**Finding the pressure that gives Sn6O (P-31m) a chosen volume per atom**

We want to find the pressure at which Sn6O (P-31m) has a volume per atom of 23.28 Å³, give or take 0.10 Å³. To get there we run PBEsol calculations in SIESTA. Keep in mind that runs are possible only at 0, 2, 4 and 8 GPa, and at no other setting.

At 0 GPa, our first calculation comes out at 24.07 Å³. The value so far is too high. We know that pressure lowers the volume per atom, so the next setting should be on the side this points to. That is 4 GPa, and it gives 22.60 Å³. A straight line through the last two runs reaches the target at about 2.1 GPa. The nearest setting we can use is 2 GPa, and it gives 23.28 Å³. That falls within the tolerance, so we are done.

The table below lists every run from this section, in the order we ran them.

| pressure (GPa) | volume per atom (Å³) |
|---|---|
| 0 | 24.07 |
| 4 | 22.60 |
| 2 | 23.28 |